**A crystal with the wanted ionisation energy, picked from single layers that contain bromine**

This search goes through 14 single layers that contain bromine looking for an ionisation energy of 7.056 eV (tolerance 0.070 eV). Each candidate is calculated on its own, using HSE06 in VASP. Structures come from an earlier relaxation with PBEsol.

Each candidate's band gap is known from previous calculations and listed below.

| candidate | band gap (eV) |
|---|---|
| CrAlBr6 | 3.325 |
| Cr3CoS4Br4 | 1.039 |
| Mg3Br4Cl2 | 6.468 |
| CuBr | 3.249 |
| ScInSb4Se8Br2 | 1.778 |
| LiBr | 6.537 |
| AgBr | 3.088 |
| Sb2BrClO2 | 2.718 |
| BiBrO | 3.395 |
| Na2ReI4Br2 | 2.464 |
| AuBr | 1.386 |
| Na2ReIBr5 | 2.739 |
| Mg3Br5Cl | 6.195 |
| ZrBrN | 2.659 |

Among single layers that contain bromine, a larger band gap mostly goes with a higher ionisation energy in earlier results. We use that to guide the choice. Run 1 is BiBrO, and the ionisation energy comes out as 7.893 eV. The last result is above the target, so the search moves to a smaller band gap. Cr3CoS4Br4, with 1.039 eV, gives 6.637 eV. Linear estimate: a band gap of about 1.825 eV. The nearest remaining candidate is ScInSb4Se8Br2 at 1.778 eV, which gives 5.834 eV. That went the wrong way for ScInSb4Se8Br2. Band gap clearly isn't the whole story, but the search goes on. Since the value is too low, we pick CrAlBr6, whose band gap is larger at 3.325 eV. The calculation gives 7.653 eV. Going by a linear estimate, the target sits at a band gap of about 2.817 eV. We ran Na2ReIBr5 (2.739 eV), the closest left, and got 7.343 eV. From a straight line through the last two results, we'd want a band gap near 2.196 eV. Na2ReI4Br2 comes nearest (2.464 eV) and gives 7.091 eV. This is the crystal we were looking for, found after six runs.